The task is to find the thickness of a film with (001) faces that brings the mean nearest-neighbour distance of Al2O3 (C2/m) to 1.7799 Å within 0.0010 Å. I use SevenNet-l3i5+D3(BJ) in SevenNet for each run. For the calculations, I am limited to 5.4, 10.9, 16.3 and 21.7 Å.

A first run at 5.4 Å yields 1.7559 Å.
Starting from the extreme setting gave a value that is too low, so I move inward to 16.3 Å. The result is 1.7766 Å.
The last step went the right way but not far enough, so I go on to 21.7 Å. It gives 1.7805 Å.
This is within the tolerance, so the search ends here after three runs.